## Selecting among crystals of four elements by density

Out of 9 crystals of four elements, one with a density of 5.06 g/cm³ is wanted, within 0.10 g/cm³. The density of each candidate is calculated separately, with r2SCAN+D3(BJ) in the unnamed plane-wave code. The known mean atomic mass of all candidates is listed below.

| candidate | mean atomic mass (u) |
|---|---|
| ReWTe2Se2 (P3m1) | 130.5 |
| ZnCd3TeSe3 (R3m) | 95.9 |
| Ba2TiSiO6 (Fm-3m) | 44.7 |
| TiW3Te4S4 (Pm) | 103.2 |
| AlInCu2Se4 (P-3m1) | 73.1 |
| TiSn2Se2S4 (C2/m) | 63.5 |
| H4SeCN2 (P2_1/c) | 15.4 |
| SbAs5Te7Se2 (P3m1) | 103.2 |
| ZrWTe2S2 (P-6m2) | 99.1 |

The selection is guided by a trend seen in earlier results for crystals of four elements: a higher mean atomic mass mostly comes with a higher density.

Starting with SbAs5Te7Se2, the calculated density is 6.22 g/cm³.

Since the value is too high, the next choice is AlInCu2Se4, with a lower mean atomic mass of 73.1 u. The result is 5.13 g/cm³.

With 5.13 g/cm³, AlInCu2Se4 meets the target of 5.06 g/cm³. This took two runs.